Our target is a lattice parameter c of 13.43 Å for YAlInN3 (P4mm), with a tolerance of 0.01 Å. The quantity to vary is the pressure. Calculations are done with MACE-MPA-0 in MACE. The calculations are limited to the settings 0, 3, 6 and 12 GPa.

At 12 GPa, the calculation gives 13.28 Å. We have a value that is too low. It is known that pressure usually shortens the lattice parameters. That points the search toward 6 GPa. With 6 GPa we obtain 13.38 Å. The linear estimate is 3.0 GPa. Of the available settings, 3 GPa is nearest. It yields 13.43 Å. The result agrees with the target 13.43 Å within the tolerance. We stop after three runs.